This memo reports a search among 13 crystals that contain gallium for one with a minimum direct gap of 3.03 eV, to within 0.10 eV. Candidates are calculated one after another with PBEsol using VASP 6.6.1.

Known values of the formation energy, from earlier calculations, are as follows.

```json
[
  {"candidate": "SrHfGa2O6 (Imm2)", "formation energy (eV/atom)": -2.5807},
  {"candidate": "YGa2N3 (C2/c)", "formation energy (eV/atom)": -0.6755},
  {"candidate": "YSc2GaN4 (Imm2)", "formation energy (eV/atom)": -1.4606},
  {"candidate": "Al2GaSbP2 (Cm)", "formation energy (eV/atom)": -0.3333},
  {"candidate": "Sc5GaIn2N8 (Cm)", "formation energy (eV/atom)": -1.2446},
  {"candidate": "BaAlGaH2O3 (P-62c)", "formation energy (eV/atom)": -1.8004},
  {"candidate": "Mg2GaAgS4 (Pmn2_1)", "formation energy (eV/atom)": -0.9723},
  {"candidate": "AlGa4Sb5 (I-4m2)", "formation energy (eV/atom)": -0.1139},
  {"candidate": "YGa2InN4 (I-4)", "formation energy (eV/atom)": -0.6451},
  {"candidate": "Ga3InO6 (R-3)", "formation energy (eV/atom)": -1.8534},
  {"candidate": "Al4Ga3InN8 (Pm)", "formation energy (eV/atom)": -0.9605},
  {"candidate": "ScAl2Ga5O12 (R3)", "formation energy (eV/atom)": -2.4436},
  {"candidate": "Ga5CuTe8 (P-42m)", "formation energy (eV/atom)": -0.2611}
]
```

Among crystals that contain gallium, a higher formation energy has mostly gone with a smaller minimum direct gap in earlier results, and the search uses this as a guide.

A first calculation for Mg2GaAgS4 returns 2.16 eV. The value is below target. A lower formation energy should help, so YSc2GaN4 (formation energy −1.4606 eV/atom) was run next and gives 0.28 eV. Contrary to the trend, YSc2GaN4 moves the result away from the target. The search proceeds with formation energy as a rough guide only. Since the result falls short, SrHfGa2O6 is chosen for its lower formation energy of −2.5807 eV/atom. Result: 3.08 eV. That matches the target of 3.03 eV, and the search ends after three runs.